The question here is which biaxial strain in the (001) plane gives TiNbRu2 (P4/mmm) a mean nearest-neighbour distance of 2.687 Å, within 0.001 Å. It is answered by a series of PBEsol calculations in GPAW. Calculations are available only at the settings -1, 0, +1 and +2 %.

At 0 %, the first calculation yields 2.680 Å. It is established that stretching a crystal usually moves its atoms apart. Since the value so far is too low, the search moved to +2 %, where the calculation gave 2.696 Å. A straight line fitted to the previous two runs crosses the target at about +0.9 %. The next calculation uses the closest available setting, +1 %, and yields 2.687 Å. This meets the target of 2.687 Å within the tolerance, and the search concludes after three runs.

The table below lists all runs described above, in the order in which they were carried out.

<table>
<tr><th>strain (%)</th><th>mean nearest-neighbour distance (Å)</th></tr>
<tr><td>0</td><td>2.680</td></tr>
<tr><td>2</td><td>2.696</td></tr>
<tr><td>1</td><td>2.687</td></tr>
</table>